**Selecting one of the crystals that contain nickel by its bulk modulus**

The question was which of 9 crystals that contain nickel had a bulk modulus of 160 GPa, within 2 GPa. The bulk modulus was calculated with PET-OMat-S in UPET, one candidate at a time. The volume per atom of each candidate was known from earlier calculations and is listed in the following table.

```
candidate            volume per atom (Å³)
TiZnNiO4 (Imma)                    10.933
Al4Ni2AgRu (P4/mmm)                13.470
Fe3NiSi2 (Amm2)                    11.030
NiIrGe2 (P2_1/m)                   15.043
CoNiB2 (I-4m2)                      7.928
Al4Ni5Cu (P4/mmm)                  11.846
Mn6Ni5Pt (P2/m)                    12.836
Ni2Cu3 (C2/m)                      11.294
Ni9PdPt2 (Cmmm)                    12.075
```

Earlier results for crystals that contain nickel had shown that those with a larger volume per atom mostly had a lower bulk modulus, and this guided the choice.

The first candidate was Ni2Cu3, whose bulk modulus came out at 170 GPa. This was too high, so a crystal with a larger volume per atom was taken next: Al4Ni5Cu, whose volume per atom was 11.846 Å³. It gave 161 GPa. It was thus the crystal that had been looked for, with a result matching the target of 160 GPa.